The question here is at which biaxial strain in the (001) plane the strain normal to the plane of HgCdSe2 (P-4m2) reaches 0.524 %, within 0.100 %. Calculations with Stillinger-Weber in LAMMPS are used to answer it. Within this work, runs are possible at -1, -0.5, +0.5 and +1 % and at no other settings.

At +0.5 %, the first run yields −0.511 %.

It is known that a crystal that is stretched in a plane usually gets thinner across it. With the present value too low, the next run therefore uses −1 %, which yields 1.015 %.

A straight line through the last two runs reaches the target at about −0.52 %. The nearest available setting is −0.5 %, and it gives 0.492 %.

This is within the tolerance, so the search ends here.

All of the runs described so far are summarised below, in the sequence in which they were performed.

```
strain (%)  normal strain (%)
0.5                    −0.511
−1                      1.015
−0.5                    0.492
```